Which of 14 crystals of space group P-6m2 has a density of states near the Fermi level of 0.556 states/eV per atom, to within 0.020 states/eV per atom? I answer it with r2SCAN in VASP, one candidate after another. The geometries are those relaxed with rev-vdW-DF2, a separate step with another method. Here is the known mean atomic mass of every candidate.

```
candidate  mean atomic mass (u)
WMoP2I2                    99.3
WPCl                       83.4
ReMoS4                     68.4
InB3N4                     25.4
CrWP2I2                    91.9
HgSnS2                     95.9
TaReS4                     82.6
TiReSe2S2                  76.0
InBN2                      38.4
NbReS4                     67.9
MnTeS                      71.5
TaReTe4                   146.3
MoPI                       84.6
WMoAs2I2                  113.9
```

I let earlier results for crystals of space group P-6m2 guide the choice. In those, the density of states near the Fermi level is mostly higher where the mean atomic mass is higher.

My first calculation is for WMoP2I2 and gives 0.673 states/eV per atom. Since the result lies above the target, I pick MoPI, whose mean atomic mass is lower at 84.6 u. It gives 0.537 states/eV per atom. This lies within the tolerance, so the search ends with this crystal after two runs.